# Finding the pressure that gives GaIn3Pt2 (P-4m2) a chosen volume per atom

The aim here is a volume per atom of 21.554 Å³ for GaIn3Pt2 (P-4m2), to within 0.050 Å³, by adjusting the pressure. Each trial is a calculation with revPBE in SIESTA 5.4.2. Only the following settings can be computed: 0, 1.5, 3 and 4.5 GPa.

At 1.5 GPa, the starting point, the result is 21.909 Å³.

It is known that pressure lowers the volume per atom. Because the result obtained so far is too high, the next run uses 4.5 GPa, and it yields 21.234 Å³.

Following a straight line through the latest two runs leads to roughly 3.1 GPa. At 3 GPa, the closest setting, the value is 21.553 Å³.

This result is within the tolerance, which brings the search to an end.